We sought the biaxial strain in the (001) plane at which the density of LaAlO3 (cubic perovskite) reached 6.56 g/cm³ to within 0.02 g/cm³, using SevenNet-0 calculations in SevenNet. The search was limited to the settings for which runs were possible, namely -2, -1, 0, +1 and +2 %.

We started at 0 %, which gave 6.42 g/cm³. So far the value had been too low. As stretching a crystal usually lowers its density, the search continued at -1 %, where the result was 6.49 g/cm³.

A linear estimate from the last two runs put the target near -2.0 %, so we ran at -2 %, the closest setting available. It gave 6.57 g/cm³. This was within the tolerance, and the search ended after three runs.

The table below lists all runs described above, in the order in which they were made.

```
strain (%)  density (g/cm³)
0                      6.42
-1                     6.49
-2                     6.57
```